A search among crystals of space group P-6m2 for a chosen mean nearest-neighbour distance

The task is to find, among 14 crystals of space group P-6m2, one with a mean nearest-neighbour distance of 2.48 Å, within 0.03 Å. Candidates are calculated one after another with PBEsol in VASP 6.6.1. The table gives the known mean atomic mass of every candidate.

```
candidate  mean atomic mass (u)
Sc2CO                     29.48
NiCu                      61.12
HfAg2PbO4                 83.18
Sc3InN4                   38.21
LuScAl2O6                 36.99
Al5Ni4Cu                  43.32
TiNbC2                    41.20
KSn2AsBr2                 85.21
TaNb3N4                   64.46
AlInAs2                   72.91
Mg2Cd3Ag3                 88.68
Ti4MoN5                   35.75
CaZnGeSb2                 84.32
Al2Co3Ru3                 66.75
```

Earlier results for crystals of space group P-6m2 show that those with a higher mean atomic mass mostly have a larger mean nearest-neighbour distance, and we use this to guide the choice.

We start with KSn2AsBr2, which gives 3.07 Å. The result is too high. Going to a lower mean atomic mass leads us to Al5Ni4Cu (mean atomic mass 43.32 u), with a result of 2.47 Å. This matches the target of 2.48 Å within the tolerance, so this crystal is the one we were looking for, found after two runs.